Finding the strain along [001] under uniaxial stress that gives Al2InSb3 (Cm) a target minimum direct gap

The aim is to find the strain along [001] under uniaxial stress at which Al2InSb3 (Cm) has a minimum direct gap of 1.17 eV to within 0.02 eV, using r2SCAN in the unnamed code. The settings open to us are limited to 0, +1.5, +3 and +4.5 %.

Starting at +1.5 %, we obtain 1.10 eV. This falls short of the target. To find the direction, a second run at +4.5 % was needed, and it gives 0.83 eV.

The result moved away from the target, so the next run is at 0 %, in the opposite direction, giving 1.21 eV. 1.17 eV falls between the results for 0 % and +1.5 %, two adjacent settings, but neither result is within the tolerance, so no setting qualifies. The best is 0 %, with 1.21 eV. A straight line between them meets the target at roughly +0.5 %.